This brief seeks the biaxial strain in the (001) plane that brings the density of NaMgAs (P4/nmm) to 2.84 g/cm³ within 0.01 g/cm³, using PBE in VASP 6.6.1. No settings other than -2.4, -1.2, 0, +1.2 and +2.4 % are available for calculation.

The first run, at 0 %, gives 2.90 g/cm³. With the result too high and given that stretching a crystal usually lowers its density, the search moves to +1.2 %: 2.85 g/cm³. That is close enough to 2.84 g/cm³, and the search finishes here.